# Screening crystals that contain cadmium for a target effective electron mass

Calculations with SCAN in VASP are run on one candidate at a time to find which of 16 crystals that contain cadmium has an effective electron mass of 0.229 mₑ, within 0.008 mₑ. Before the calculations, the structures were relaxed using PBEsol.

Earlier calculations supply the band gap for the candidates, tabulated here.

```
candidate           band gap (eV)
AlInCdO4 (R3m)              1.456
MnCdSeS (Cm)                0.889
ZnCd3Se4 (P3m1)             1.088
Zn4CdS5 (R3m)               2.126
MgCdGe2O6 (R3)              3.073
MgCd4Te2Se3 (R3m)           0.695
V2ZnCdO7 (C2)               2.655
Cd4TeSeS2 (P-4m2)           0.849
CdTe (zinc blende)          1.020
Cd2TeSe (P-4m2)             0.800
CdSnO3 (C2/m)               0.886
Cd4TeSe3 (P-43m)            0.844
MnCdS2 (Cm)                 1.830
Ga2CdS4 (I-4)               2.724
Cd4Te3Se (P-43m)            0.885
CdSe (zinc blende)          0.962
```

For crystals that contain cadmium, earlier data link a larger band gap to a larger effective electron mass in most cases, and this steers the selection. A first calculation, for Cd4TeSe3, gives 0.079 mₑ. That is too low. The next candidate has a larger band gap: ZnCd3Se4 (1.088 eV), which gives 0.098 mₑ. By a linear estimate, the target corresponds to a band gap of about 2.770 eV. Of the remaining candidates, Ga2CdS4 is closest at 2.724 eV. Its result is 0.234 mₑ. The search ends with this crystal, which meets the target after three runs.